Which of 14 crystals of 5 elements has a mean nearest-neighbour distance of 2.34 Å within 0.04 Å? Candidates are calculated one at a time with LDA in CP2K. Each candidate's mean atomic mass is available in advance, as listed:

| candidate | structure | mean atomic mass (u) |
|---|---|---|
| Sn4Pb4TeSe3S4 | I4/mmm | 112 |
| ScAlSnPbO6 | R3 | 49 |
| Cd3HgTe2SeS | P3m1 | 113 |
| GaGeSnSb3Te8 | Pm | 118 |
| Sc2SbAsTe2Se4 | Pm | 86 |
| Mg2ZnCdSeS3 | Cm | 50 |
| TiSn3TeSe3S4 | R3m | 75 |
| Al2GaCd3Bi3Te3 | Cm | 123 |
| AlGaIn2As3P | Cm | 73 |
| Ca3Ga3Ge2SnH3 | R3 | 50 |
| Al3Ga5Te2Se2S4 | P1 | 61 |
| TiSn3Te3SeS4 | Cm | 83 |
| AlGa2Tl3Se3S3 | Cm | 93 |
| MgZnGeSnO6 | R3 | 38 |

Within crystals of 5 elements, earlier results link a higher mean atomic mass to a larger mean nearest-neighbour distance in most cases. The selection relies on this.

1. The search starts with Al2GaCd3Bi3Te3, which gives 2.70 Å.
2. The result is above the target, so the next candidate has a lower mean atomic mass: Sc2SbAsTe2Se4, at 86 u. It gives 2.70 Å.
3. The last value is too high. Moving to a lower mean atomic mass, the next candidate is Ca3Ga3Ge2SnH3, with 50 u. It gives 2.07 Å.
4. From a straight line through the two latest results, the target corresponds to a mean atomic mass of about 65 u. The next candidate is Al3Ga5Te2Se2S4, at 61 u, with a result of 2.35 Å.

This crystal meets the target of 2.34 Å within tolerance. The search ends after four runs.